Which of 13 crystals of three elements has an effective electron mass of 0.42 mₑ, within 0.02 mₑ? I calculate the effective electron mass with PBEsol in GPAW, one candidate at a time. For each candidate, the band gap from earlier calculations is:

| candidate | band gap (eV) |
|---|---|
| Ga2CS (R3m) | 0.80 |
| Si5PbC6 (Cm) | 0.58 |
| Cu2Ag3Cl5 (C2/m) | 0.65 |
| ZrSi3O8 (P-4m2) | 4.75 |
| KPbF3 (cubic perovskite) | 2.63 |
| SnCO4 (C2) | 1.35 |
| TiSnC2 (P-4m2) | 0.65 |
| Si2As2O (Cmc2_1) | 0.99 |
| ZrHfO4 (I-4m2) | 4.02 |
| Zn4S3O (Cm) | 0.68 |
| Mg5Cd3S8 (P3m1) | 1.71 |
| K3AuO (Pm-3m) | 0.49 |
| LiClO3 (Pnma) | 5.00 |

In earlier results for crystals of three elements, the effective electron mass was mostly larger when the band gap was larger. This guides the search.

The search begins with LiClO3. Its effective electron mass is 3.07 mₑ. Too high, so I move to a smaller band gap and pick K3AuO (0.49 eV). The result is 0.34 mₑ. The result is below the target. Next is Zn4S3O, with a larger band gap of 0.68 eV, which gives 0.16 mₑ. The rule of thumb fails for Zn4S3O: its result is further from the target. So the band gap does not settle it, and I keep searching. With the value below the target, SnCO4 is chosen for its larger band gap of 1.35 eV. Its result is 0.43 mₑ. With this crystal the search is complete after four runs.